Finding the thickness of a film with (11-20) faces at which CdZnS2 (R3m) reached a chosen minimum direct gap

This search looked for the thickness of a film with (11-20) faces that gave CdZnS2 (R3m) a minimum direct gap of 2.166 eV, within 0.030 eV. The minimum direct gap was calculated with PBEsol, using VASP. We were able to run the calculations at 3.9, 5.9, 7.9 and 9.8 Å and at no other settings.

The search began at 3.9 Å, with a result of 2.537 eV.

The value from the first run was too high, and that run had been made at one end of the range of settings. This left only settings on one side, and of these 5.9 Å was run next, giving 2.174 eV.

This met the target: at 5.9 Å, the value was 2.174 eV, after two runs in total.